This search targets a band gap of 0.6 eV, within 0.1 eV, among 10 crystals that contain cadmium. Each candidate is calculated separately with PBE+D3(BJ) in GPAW. The table lists the formation energy for every candidate, taken from previous calculations.

| candidate | formation energy (eV/atom) |
|---|---|
| CdI2 (P6_3mc) | −0.879 |
| Ca2CdSnH8 (P4mm) | −0.123 |
| ZnCd2Br6 (P-3m1) | −1.049 |
| CdHgCl4 (P-4m2) | −0.920 |
| ZnCdHgS3 (P3m1) | −0.578 |
| CdSnS3 (R-3) | −0.572 |
| CdPbS2 (P-6m2) | −0.380 |
| MgCdCl4 (C2/m) | −1.605 |
| CdSnAs2 (I-42d) | −0.073 |
| Zr2Cd2P3Cl3 (C2/m) | −0.805 |

Prior data on crystals that contain cadmium link a higher formation energy with a smaller band gap in most cases. This relation directs the search. We start with Ca2CdSnH8, which gives 0.0 eV. Since the value lies below the target, we choose CdPbS2, a crystal with a lower formation energy (−0.380 eV/atom). It returns 0.0 eV. Too low: the next candidate needs a lower formation energy. ZnCdHgS3, at −0.578 eV/atom, yields 0.6 eV. This crystal meets the target of 0.6 eV within the tolerance, so the search stops here.